We look for the biaxial strain in the (0001) plane that brings the in-plane stress of Co3Ir (P-6m2) to −4.41 GPa, allowing a tolerance of 0.90 GPa. The calculations use PET-OMat-S in UPET 0.3.1. Since calculations could be done at -2, -1, +1 and +2 % only, the question must be answered among these values.

The first run, at +1 %, gives 4.31 GPa. −2 % is the next choice: the value is too high, and more stretching needs more tensile stress. It yields −10.17 GPa.

Drawing a straight line through the last two results, we expect the target near −0.8 %. We therefore run at −1 %, the closest available setting, and obtain −4.77 GPa. This lies within the tolerance, so −4.41 GPa counts as reached after three runs in total.